## Biaxial strain in the (001) plane as a control on the mean nearest-neighbour distance of ZnTe (zinc blende)

We ask at which biaxial strain in the (001) plane the mean nearest-neighbour distance of ZnTe (zinc blende) reaches 2.6163 Å, within 0.0008 Å, and answer with bond-order calculations in LAMMPS. Runs are available at -0.8, 0, +0.8 and +1.6 % and at no other setting.

The search begins at 0 %, which gives 2.6105 Å. It is known that stretching a crystal usually moves its atoms apart. As the present result is too low, the search continues with +1.6 % and finds 2.6215 Å. The linear estimate from the last two runs points to about +0.84 %, so we run at +0.8 %, the closest available setting. It yields 2.6159 Å. With this the search reaches 2.6163 Å within the tolerance and stops.

All runs described so far appear below, listed in the order of execution.

```
strain (%)  mean nearest-neighbour distance (Å)
0                                        2.6105
1.6                                      2.6215
0.8                                      2.6159
```